Screening crystals of 5 elements for a target volume per atom

We search 8 crystals of 5 elements for a volume per atom of 11.068 Å³, within 0.400 Å³. One candidate is calculated at a time, with PET-MAD-S 1.6 in UPET 0.3.1.

Each candidate's mean atomic mass is already known. It is listed below.

| candidate | mean atomic mass (u) |
|---|---|
| MgZnCdHgS4 (P3) | 66 |
| ScTaSiGeO8 (I-4m2) | 38 |
| BaSrHfSnO6 (P4_2/mmc) | 62 |
| ZnCdCu4Sn2S8 (C2) | 58 |
| TaNbW2S5O3 (Cm) | 71 |
| BaSrHf2Pt4Bi4 (R3m) | 183 |
| Sr2Al3Ge3PbH3 (R3) | 57 |
| AlGaIn2Sn8P4 (P-6m2) | 87 |

In earlier results for crystals of 5 elements, the mean atomic mass and the volume per atom mostly rise together. A higher mean atomic mass points to a larger volume per atom. This guides the search.

Candidate 1 is BaSrHfSnO6, with a result of 14.016 Å³. Above the target, so we move to a lower mean atomic mass. ScTaSiGeO8 has 38 u and gives 10.800 Å³. This crystal meets the target of 11.068 Å³. The search ends here.